The question here is at which strain along [111] under uniaxial stress the uniaxial stress of GaP (zinc blende) reaches 1.6 GPa, within 0.3 GPa. We answer it with PBEsol calculations in VASP. The available settings are limited to -2, -1, +1 and +2 %.

The first run, at -1 %, gives -1.6 GPa.

Our current value is too low, and more stretching needs more tensile stress. The search therefore moves to +1 %, which gives 1.6 GPa. This lies within the tolerance around the target of 1.6 GPa, and the search stops after two runs.